### Finding a crystal with a chosen work function among films with (110) faces that contain gold

The search covers 15 films with (110) faces that contain gold. Its aim is a work function of 4.677 eV, within 0.070 eV. Each step is one calculation with PBE in VASP 6.6.1.

The mean nearest-neighbour distance of every candidate is known from earlier calculations. It is listed below.

\begin{tabular}{lrrr}
\hline
candidate & crystal structure & film & mean nearest-neighbour distance (Å) \\
\hline
InAu2Sn2Bi(110) & – & 9 Å, Bi at the surface & 2.91 \\
LuInAu2(110) & Heusler & 7.4 Å & 2.98 \\
NiAu2Pd(110) & P4/mmm & 4.1 Å & 2.64 \\
ScAuGe(110) & half-Heusler & 8.9 Å & 2.68 \\
Mn2NiAu(110) & P4/mmm & 8.3 Å & 2.55 \\
VAu4(110) & I4/m & 13.8 Å & 2.81 \\
Zn2Cu5Au3(110) & – & 10 Å, Zn at the surface & 2.64 \\
MnCo2Au(110) & Pmm2 & 4.3 Å & 2.42 \\
MgAu(110) & CsCl type & 18.7 Å & 2.84 \\
InAuSn(110) & I4mm & 9.3 Å & 2.86 \\
CsNaAu2(110) & P4/mmm & 11.1 Å & 3.17 \\
TiCoAuMo(110) & P4mm & 6.7 Å & 2.55 \\
Au(110) & bcc & 7.0 Å & 2.86 \\
LaMgAlAu(110) & F-43m & 7.6 Å & 2.97 \\
AgAu(110) & P4/mmm & 8.2 Å & 2.89 \\
\hline
\end{tabular}

For films with (110) faces that contain gold, the mean nearest-neighbour distance and the work function tend to move in opposite directions. A larger mean nearest-neighbour distance usually means a smaller work function. The search uses this pattern. The search starts with Mn2NiAu(110). The result is 4.435 eV. The target is higher. Hence MnCo2Au(110) is tried, whose mean nearest-neighbour distance is smaller at 2.42 Å. Its value is 4.640 eV. This crystal meets the target of 4.677 eV. The search ends here.